**Tuning the volume per atom of Pt2WMo (Pm) by strain along [001] under uniaxial stress**

The aim was to find the strain along [001] under uniaxial stress that brings the volume per atom of Pt2WMo (Pm) to 15.47 Å³, within 0.01 Å³. I calculated it with PET-MAD-S 1.6 in UPET 0.3.1. Calculations are possible at 0, +1.5, +3 and +4.5 % only, and at no other setting.

I started at 0 %, which gives 15.29 Å³. The current value is too low. From physics, stretching a crystal usually gives it more volume. The next setting is therefore +1.5 %, and there the value is 15.38 Å³.

A straight line through the last two runs reaches the target at about +3.0 %. The nearest setting available is +3 %, which gives 15.47 Å³. With this result the search is finished, after three runs in total.